Among 10 crystals of space group C2/m, we look for one whose longitudinal speed of sound equals 7.01 km/s, within 0.20 km/s, calculating one candidate after another with PBEsol in VASP.

For each candidate, earlier calculations supply the volume per atom, shown in the table that follows.

```
candidate,volume per atom (Å³)
Sr2Sb2S3O2,21.332
Y2ScAlN4,12.070
YAl2GaN4,10.159
Sr6Si2SO,28.760
Al2GaCu3O6,10.264
Y2ScGaN4,12.534
Ca6As2PI3,29.475
TiMoN2O2,12.400
Na3ScIn2S6,20.452
Sc2GaCu3O6,12.075
```

Among crystals of space group C2/m, a larger volume per atom mostly goes with a lower longitudinal speed of sound, according to earlier results. The search uses this to choose among the candidates.

First, we calculate YAl2GaN4 and obtain 8.23 km/s.

Too high, so we turn to Y2ScGaN4, whose volume per atom of 12.534 Å³ is larger. It gives 7.18 km/s.

This meets the target of 7.01 km/s, and the search stops after two runs.